Matching a wanted longitudinal speed of sound among crystals of space group P2/m

Can one of 15 crystals of space group P2/m reach a longitudinal speed of sound of 6.5 km/s? A match within 0.1 km/s counts. We test candidates one after another with MACE-MPA-0, run in MACE.

For each candidate, the table shows its known mean atomic mass.

| candidate | mean atomic mass (u) |
|---|---|
| LiGa2Cd | 65 |
| Y2Sc2AlInP6 | 50 |
| CoCu2Pt | 95 |
| Y2GaInN4 | 52 |
| ZnGaFe6 | 59 |
| TiAl8CoNi4 | 40 |
| Y2Sc2AlInN6 | 41 |
| GaInB2N4 | 33 |
| CoCu2AuSn4 | 107 |
| Y4SbClO4 | 58 |
| Co3NiTe4 | 93 |
| Ru5Si3Ge2 | 73 |
| ScAlIn2N4 | 45 |
| HfTa2NbN4 | 86 |
| Y2Sc2AlInAs6 | 72 |

The choice follows a trend seen in earlier results for crystals of space group P2/m. In these crystals, the longitudinal speed of sound mostly falls as the mean atomic mass rises. A higher mean atomic mass usually means a lower longitudinal speed of sound.

For CoCu2Pt, the first candidate, the longitudinal speed of sound is 4.7 km/s.

That falls short. Next is LiGa2Cd, whose mean atomic mass is lower at 65 u. The calculation yields 2.8 km/s.

The result for LiGa2Cd moved away from the target, against the rule of thumb. So the mean atomic mass is not all that counts. The search goes on. To bring the value up, we need a lower mean atomic mass. GaInB2N4 has 33 u and gives 6.5 km/s.

So the search has found its crystal. It took three runs.